# Pressure as a control on the maximum atomic spin moment of Co11Rh (Pmm2)

The aim here is to find the pressure at which Co11Rh (Pmm2) attains a maximum atomic spin moment of 1.482 μB, to within 0.007 μB. The maximum atomic spin moment is computed with LDA in FLEUR. Before these calculations, the crystal structures had been relaxed with PBEsol. No settings other than 0, 5, 10, 15 and 20 GPa were considered in the runs.

At 0 GPa, the initial run returns 1.629 μB. A value that is too high at the very end of the range leaves only one direction open. The search accordingly moves to 10 GPa, where the result is 1.556 μB.

The last two runs, joined by a straight line, point to roughly 20.1 GPa. At 20 GPa, the closest setting available, the value is 1.486 μB. This meets the target of 1.482 μB within the tolerance, which concludes the search after three runs.